At which biaxial strain in the (010) plane does the minimum direct gap of Ge2N2O (Cmc2_1) reach 3.28 eV, within 0.01 eV? Calculations with revPBE+D3(BJ) in CP2K are used to find out. Only the settings -3, -2, -1 and 0 % can be computed.

The first run, at -3 %, gives 3.32 eV.

A value too high at the extreme setting leaves settings on one side only. Of these, -2 % comes next. Its result is 3.28 eV.

With the target at 3.28 eV, the result falls within the tolerance. The search therefore stops.